**AlGa2As3 (Imm2): the biaxial strain in the (001) plane required for a specified minimum direct gap**

The aim was to find the biaxial strain in the (001) plane at which the minimum direct gap of AlGa2As3 (Imm2) reached 2.26 eV within 0.03 eV. This was determined from PBE0@PBE calculations in GPAW. Structural relaxation had been carried out beforehand with PBEsol, and those structures were used without change. The grid of settings comprised -2, -1, 0, +1 and +2 % only.

The search began at 0 %, where the value was 2.33 eV. The value was too high. To establish which way to proceed, a second run was carried out at −1 %, with the result 2.39 eV. A straight line through the last two runs reached the target at about +1.2 %. The nearest available setting was +1 %, which gave 2.16 eV. No available setting reproduced the target of 2.26 eV within the tolerance. It lay between the results for the neighbouring settings 0 % and +1 %. The better of these was 0 %, with 2.33 eV, and a straight line through both results crossed the target at approximately +0.4 %.